Tuning the minimum direct gap of ScInN2 (P3m1) through the biaxial strain in the (0001) plane

Here is our question. At which biaxial strain in the (0001) plane does the minimum direct gap of ScInN2 (P3m1) reach 1.268 eV, within 0.010 eV? We answer it with PBEsol calculations in PySCF. Keep in mind how the structures were prepared. They were relaxed earlier with PBE. Keep in mind that only a few settings are available. They are 0, +1.2, +2.4 and +3.6 %.

Let us start with 0 %. The result is 1.299 eV.

The first run sat at one end of the range of settings, and its result came out too high. That leaves settings on one side only. The next run, at +1.2 %, gives 1.269 eV. The result is close enough to the target of 1.268 eV. We can stop the search now.